Setting the share of Zr replaced by Ti to match a wanted volume per atom for ZrZnN2 (P3m1)

The question here is at which share of Zr replaced by Ti the volume per atom of ZrZnN2 (P3m1) reaches 12.11 Å³, within 0.08 Å³. We answer it with PBEsol calculations in the unnamed code. Only the following settings are available for runs: 0, 33.3, 66.7 and 100 %.

Our first setting is 100 %, which gives 10.43 Å³.
With the first run at the end of the range already too low, every remaining candidate lies on one side. The workflow picks 66.7 % and obtains 10.99 Å³.
The last two results, joined by a straight line, point to about 0 %. Running at the nearest available setting, 0 %, gives 12.06 Å³.
This is within the tolerance of the target, so the search stops here.